### Finding a crystal with a target maximum zone-centre phonon frequency without LO shift among crystals that contain silicon

The question is which of 13 crystals that contain silicon has a maximum zone-centre phonon frequency without LO shift of 738 cm⁻¹, within 20 cm⁻¹. The maximum zone-centre phonon frequency without LO shift was calculated for one candidate at a time, with SevenNet-0 in SevenNet. Listed here is the mean nearest-neighbour distance of each candidate, as obtained in earlier calculations.

| candidate | structure | mean nearest-neighbour distance (Å) |
|---|---|---|
| CoNi2IrSi4 | Pm | 2.3272 |
| Ni4Si3Ge | Pm | 2.3121 |
| Mg2SiSnAs4 | I-4 | 2.4874 |
| Ti3WSi8 | Amm2 | 2.5050 |
| TiSiO4 | P-42_1m | 1.8162 |
| SiTeO4 | Cmmm | 1.8631 |
| Pd2SiGe | P2_1/m | 2.4856 |
| TiCo2MoSi2 | Pmn2_1 | 2.3790 |
| Pd3IrSi3Ge | Pm | 2.4556 |
| La2ZnSi3Ge3 | Amm2 | 2.5957 |
| CoNi3Si2Ge2 | P4mm | 2.3611 |
| CoIrRu2Si8 | R-3m | 2.3727 |
| Co3RuSiGe | Pm | 2.3649 |

Earlier results for crystals that contain silicon show that those with a larger mean nearest-neighbour distance mostly have a lower maximum zone-centre phonon frequency without LO shift, and this is used to guide the choice of candidates.

The calculation for TiCo2MoSi2, the first candidate, gives 382 cm⁻¹. Too low, so SiTeO4 was next, as its mean nearest-neighbour distance of 1.8631 Å is smaller. The result was 734 cm⁻¹. That matches the target of 738 cm⁻¹, so this crystal is the one looked for.